Setting the uniaxial stress of In2TeS (Fmmm) through the choice of strain along [001] under uniaxial stress

We want the strain along [001] under uniaxial stress at which In2TeS (Fmmm) has a uniaxial stress of 0.224 GPa, to within 0.050 GPa. The runs use r2SCAN in the unnamed code. The available settings are -1.6, -0.8, +0.8 and +1.6 %. There are no runs at any other setting.

Starting point: -0.8 %, which gives -0.277 GPa. The value so far is too low. Since more stretching needs more tensile stress, the next setting to try is +1.6 %, on the side that this points to. It gives 0.504 GPa. A linear estimate from the last two runs gives about +0.74 %. The closest available setting is +0.8 %, and it gives 0.251 GPa. This lies within the tolerance of the target, and the search is done.